## Tuning the volume per atom of CdTe (zinc blende) by share of Cd replaced by Zn

We look for the share of Cd replaced by Zn at which the volume per atom of CdTe (zinc blende) reaches 31.3 Å³, within 0.3 Å³, using PBE in VASP. We can run at 0, 25, 50, 75 and 100 % only.

A first run at 25 % returns 34.5 Å³. Too high so far. To find the right direction, a second run at 75 % is made, giving 31.1 Å³. This lies within the tolerance of the target, so the search ends after two runs. Exactly 31.3 Å³ should lie near 72.1 %, by interpolation between the runs.